Among 11 crystals that contain germanium, one was sought with a band gap of 3.12 eV, within 0.10 eV. The SCAN calculations, run in VASP, took one candidate at a time. The calculations started from structures that had already been relaxed with r2SCAN. The table gives the mean atomic mass of each candidate, known in advance.

| candidate | mean atomic mass (u) |
|---|---|
| ZrSi2GeO8 (P3m1) | 29 |
| HfTi3Si3Ge (Pm) | 60 |
| SiGe2 (P3m1) | 58 |
| Si3Ge4Sn (Pmm2) | 62 |
| Ba2HgGeO5 (Pmm2) | 70 |
| SiGe (wurtzite) | 50 |
| W2Si3Ge (Aem2) | 87 |
| BaScGeF (P4/nmm) | 68 |
| ZnGeP2 (I-42d) | 50 |
| Si2GeSnO8 (Pmmm) | 31 |
| Sc2GeTe2Se2 (I-4m2) | 82 |

The choice of candidates drew on a pattern seen earlier in crystals that contain germanium: where the mean atomic mass was higher, the band gap was mostly smaller.

The calculation for HfTi3Si3Ge, the first candidate, gave 0.00 eV.

The value was too low, pointing to a lower mean atomic mass. The next candidate, ZrSi2GeO8 with 29 u, gave 4.74 eV.

Too high, and the search moved to a higher mean atomic mass, choosing SiGe (50 u), which gave 0.67 eV.

According to a linear estimate, the target corresponded to a mean atomic mass of about 37 u. The best match left was Si2GeSnO8, at 31 u, giving 3.09 eV.

That was close enough to 3.12 eV, so this crystal was the one the search had been looking for. It took four runs.